At what share of Si replaced by Ge does the density of states near the Fermi level of VCo2Si2 (I4/mmm) reach 0.690 states/eV per atom, to within 0.010 states/eV per atom? We answer this with r2SCAN+rVV10 calculations in the unnamed plane-wave code. Note for reference: the atomic positions and cells were relaxed with r2SCAN before these calculations were run. Calculations are available only at 0, 25, 50, 75 and 100 %, so the answer has to be one of these settings.

The search opens with a run at 50 %, which gives 0.837 states/eV per atom. This is too high, and a single run does not tell us which way to move, so a second run is made at 0 %. It gives 0.690 states/eV per atom. This is within the tolerance, so the search ends here.